Search over pressure for a wanted mean nearest-neighbour distance of TaGeSnC (P3m1)

What pressure brings the mean nearest-neighbour distance of TaGeSnC (P3m1) to 2.275 Å, within 0.002 Å? This was settled by calculations with PET-MAD-S 1.6, using UPET 0.3.1. No runs can be made at settings other than 0, 2, 4 and 6 GPa.

The search was started at 0 GPa, where 2.319 Å was obtained. Because the result so far was too high and pressure usually brings the atoms closer together, 4 GPa was chosen next. It gave 2.291 Å. A straight line through the last two results gives about 6.3 GPa for the target. The nearest available setting is 6 GPa, which gave 2.276 Å. The target of 2.275 Å is met within the tolerance, so no further runs were needed.